For Zr5C2N3 (R-3m) we are looking for the biaxial strain in the (0001) plane that gives a volume per atom of 12.356 Å³, with a tolerance of 0.050 Å³. The calculations use PBEsol in Quantum ESPRESSO 7.5. The list of possible settings is short: -3, -1.5, 0, +1.5 and +3 %. Nothing outside that list can be run.

Starting at 0 %, we get 12.197 Å³.

The result is too low. It helps to recall that stretching a crystal usually gives it more volume. Following that, we try +3 %, which gives 12.698 Å³.

Putting a straight line through the last two results puts the target at roughly +1.0 %. The closest setting is +1.5 %, and there we get 12.447 Å³.

The target lies between the results for 0 % and +1.5 %, which are neighbouring settings, but neither result is within the tolerance. The closest is +1.5 %, with 12.447 Å³. A straight line between the two results reaches 12.356 Å³ at about +1.0 %.